**Finding the pressure that gives Ba2SrHf3O9 (P4/mmm) the wanted change in volume per atom**

I searched for the pressure that gave Ba2SrHf3O9 (P4/mmm) a change in volume per atom of -2.40 % within 0.10 %, calculating each setting with PBEsol in Quantum ESPRESSO. The set of settings open to calculation was 1.5, 3, 4.5 and 6 GPa, and nothing else.

At 3 GPa, the first result was -1.67 %. The value was above the target, but a single run gave no direction, so I tried 1.5 GPa as well. That gave -0.85 %. The last two runs, joined by a straight line, pointed to about 4.3 GPa. The closest setting I could use was 4.5 GPa, and it gave -2.46 %. That matched the target of -2.40 % within the tolerance, so I stopped.